Calculations with LDA in GPAW 26.7.0 are used to find the biaxial strain in the (100) plane that brings the band gap of LiInO2 (I4_1/amd) to 1.834 eV within 0.010 eV. Prior to these calculations, all structures were relaxed with PBEsol. Calculations are available only at the following settings: 0, +1.2, +2.4 and +3.6 %.

A first calculation at 0 % yields 1.895 eV. The first run used the setting at one end of the available range, and its result was too high. Only settings on one side therefore remain, and the next run uses +2.4 %. It gives 1.747 eV. A linear estimate from the last two runs places the target near +1.0 %. The run is therefore made at +1.2 %, the closest available setting, and gives 1.828 eV. This meets the tolerance, and the search is complete after three runs.